PBE calculations in the unnamed code, one candidate at a time, are used to find which of 9 crystals that contain gold has a mean nearest-neighbour distance of 2.50 Å to within 0.03 Å. The mean atomic mass is already known for every candidate:

```
candidate          mean atomic mass (u)
Al2CuAuO4 (P-6m2)                    47
KLiAu2S2 (Amm2)                      84
NiAgAu2 (F-43m)                     140
AuReO4 (I4_1/a)                      75
V3Au (Pm-3n)                         87
AuPtSn8 (C222)                      134
ScGaAu2O4 (P-3m1)                    72
CsCuAuCl3 (Ama2)                     83
NiCu3Au2Sn2 (Pm)                    110
```

In earlier results for crystals that contain gold, mean atomic mass and mean nearest-neighbour distance mostly rise together: a higher mean atomic mass goes with a larger mean nearest-neighbour distance. The next candidate is chosen on that basis.

The search starts at NiAgAu2, which gives a mean nearest-neighbour distance of 2.76 Å.

Too high. NiCu3Au2Sn2, whose mean atomic mass is 110 u, is lower in mean atomic mass and gives 2.69 Å.

The result is too high. Moving to a lower mean atomic mass, V3Au at 87 u gives 2.51 Å.

That is within the tolerance around the target of 2.50 Å, so this crystal is the answer. The search took three runs.